This section follows a search among 11 films with (010) faces for an ionisation energy of 4.85 eV, within 0.08 eV, in which the candidates are calculated one at a time with r2SCAN in VASP 6.6.1. The crystal structures used here had been relaxed beforehand with PBEsol. Earlier calculations provide the band gap for every candidate, as collected below.

```
candidate         crystal structure    film  band gap (eV)
Mg3NiC4(010)                   Immm   8.6 Å            0.3
Sb4Te3Se3(010)                 C2/m   4.1 Å            1.6
In3SbAsP(010)                  Imm2   6.5 Å            0.3
In2SbAs(010)                     Cm  20.1 Å            0.7
K2PdO2(010)                    Immm   5.3 Å            0.3
CsPbI3(010)                    Pnma   9.5 Å            3.1
Ca2ZrSnS6(010)               P2_1/c  10.5 Å            1.2
HfPt2TeSe5(010)                  Cm   3.8 Å            0.6
MgZn2Cd2Te5(010)               Imm2   8.9 Å            2.2
ZnCd3Te4(010)                    Cm  11.3 Å            2.1
Bi2Sb2Te5Se(010)                 Cm   8.6 Å            0.8
```

In earlier results for films with (010) faces, the band gap and the ionisation energy have mostly risen together, so that a larger band gap points to a higher ionisation energy. This serves as a guide for the search. For the first candidate, ZnCd3Te4(010), the ionisation energy is found to be 5.55 eV. The value is above the target, and the next candidate is therefore Sb4Te3Se3(010), whose band gap of 1.6 eV is smaller. Its result is 5.24 eV. Since the result exceeds the target, we turn to a smaller band gap and take Ca2ZrSnS6(010), with 1.2 eV, which gives 6.31 eV. With Ca2ZrSnS6(010) the result moves away from the target rather than towards it. The band gap is thus not all that matters, though it still guides the further search. Being too high, this points towards a smaller band gap. The candidate In3SbAsP(010), with a band gap of 0.3 eV, gives 4.86 eV. With this value inside the tolerance, the crystal in question has been found.